# Adjusting the pressure to obtain a chosen volume per atom for MgGeAs2 (I-42d)

The question addressed by these PBEsol calculations in the unnamed code is at which pressure the volume per atom of MgGeAs2 (I-42d) equals 23.4 Å³, within a tolerance of 0.1 Å³. Only the settings 0, 1.5, 3 and 4.5 GPa were available for the runs.

A first calculation at 0 GPa returns 24.6 Å³. At this point the result is too high. It is known that pressure lowers the volume per atom. This points the search toward 1.5 GPa, where the value is 24.0 Å³. A straight line through the last two runs reaches the target at about 3.0 GPa. The nearest available setting is 3 GPa, which gives 23.4 Å³. The result lies within the tolerance, and the search is complete after three runs.